The target for LiInTe2 (P3m1) is a minimum direct gap of 0.98 eV, within 0.07 eV. The setting to find is the thickness of a film with (11-20) faces, and PBEsol calculations in SIESTA are used for it. The choice is limited to 4.5, 6.8, 9 and 11.3 Å. Settings in between can't be run.

Run one is at 4.5 Å and yields 2.29 eV. We started at the end of the range, and the result came out too high. That leaves settings on one side only. Next is 6.8 Å, which gives 1.35 eV. That was the right way, though not far enough. A run further on, at 9 Å, gives 1.12 eV. That step went the right way but not far enough, so the next run is further on, at 11.3 Å. It gives 0.94 eV. This meets the target, and we stop.